### The density of Ti2N (rutile) as a function of biaxial strain in the (001) plane, with a search for a target value

At which biaxial strain in the (001) plane does the density of Ti2N (rutile) reach 4.801 g/cm³, within 0.010 g/cm³? I answer this with GFN1-xTB calculations in tblite 0.8.0. The available settings are 0, +1.2, +2.4 and +3.6 %, and I have no runs between them.

At 0 %, the first result is 4.929 g/cm³. The value so far is too high. Since stretching a crystal usually lowers its density, I moved to +1.2 %, which gave 4.865 g/cm³.

Drawing a straight line through the last two results, I expect the target at about +2.4 %. At +2.4 %, the nearest setting, I get 4.798 g/cm³. That is close enough to the target of 4.801 g/cm³, and the search ends here.